This section determines the biaxial strain in the (0001) plane at which Li2ZnAg4Pb (R-3m) has a mean nearest-neighbour distance of 2.7275 Å, to within 0.0010 Å, using PBE calculations in GPAW. Only a fixed set of settings could be run, namely -3.6, -2.4, -1.2 and 0 %.

A first run at -3.6 % resulted in 2.7074 Å. It is known that stretching a crystal usually moves its atoms apart. Because the current value was too low, this pointed to -1.2 % as the next setting, and the run there gave 2.7275 Å. With this value inside the tolerance, I ended the search, having made two runs.